# Searching among crystals with the Heusler structure for a given minimum optical phonon frequency

Which of 14 crystals with the Heusler structure has a minimum optical phonon frequency of 52 cm⁻¹, to within 4 cm⁻¹? We calculate the minimum optical phonon frequency with PBEsol in VASP, one candidate at a time.

Earlier calculations give the following values of mean nearest-neighbour distance for the candidates.

\begin{tabular}{lr}
\hline
candidate & mean nearest-neighbour distance (Å) \\
\hline
YAlAg2 & 2.92 \\
GaCoRe2 & 2.57 \\
TaGaCu2 & 2.61 \\
LiLuCu2 & 2.75 \\
CsK2Sb & 3.70 \\
ScInAg2 & 2.89 \\
Li2AgAu & 2.66 \\
Cs2BrCl & 3.61 \\
TiNi2Au & 2.57 \\
LiAg2Si & 2.67 \\
YCdAg2 & 2.97 \\
LiPdSn2 & 2.89 \\
GaNi2Ru & 2.50 \\
VGaPt2 & 2.67 \\
\hline
\end{tabular}

We let earlier results for crystals with the Heusler structure guide the choice. In those, a larger mean nearest-neighbour distance mostly came with a lower minimum optical phonon frequency.

We begin with GaCoRe2, for which the calculation gives 144 cm⁻¹. Since we are above the target, we choose a crystal with a larger mean nearest-neighbour distance. Cs2BrCl, at 3.61 Å, gives 59 cm⁻¹. By a straight-line estimate, we want a mean nearest-neighbour distance of about 3.70 Å. The remaining candidate closest to this is CsK2Sb, at 3.70 Å, and it gives 50 cm⁻¹. This is the crystal we were looking for, and the search ends here after three runs.